One by one, 10 films with (11-20) faces that contain nickel can be calculated with EAM in LAMMPS. The question is which of them has a surface energy of 2.012 J/m², within 0.050 J/m². Earlier calculations give the mean nearest-neighbour distance of each candidate, as listed below.

```
candidate	crystal structure	film	mean nearest-neighbour distance (Å)
Al6Ni(11-20)	R-3m	7.1 Å	2.684
Ni(11-20)	hcp	7.3 Å	2.456
AlNiCu(11-20)	P3m1	6.7 Å	2.521
AlNi(11-20)	R-3m	5.5 Å	2.473
NiCu(11-20)	R-3m	3.8 Å	2.490
NiAg(11-20)	WC type	4.0 Å	2.542
Al3Ni(11-20)	R-3m	4.2 Å	2.569
CoNiPt(11-20)	P3m1	5.2 Å	2.490
FeNi(11-20)	WC type	4.9 Å	2.431
Al7Ni(11-20)	P-6m2	4.2 Å	2.686
```

Among films with (11-20) faces that contain nickel, a larger mean nearest-neighbour distance has mostly gone with a lower surface energy in earlier results, and the search uses this to pick candidates. First up is Al3Ni(11-20), which gives 1.370 J/m². The result lies below the target. We move to a crystal with a smaller mean nearest-neighbour distance, Ni(11-20) (2.456 Å), and get 2.030 J/m². The value lies within the tolerance, which makes this crystal the answer to the search.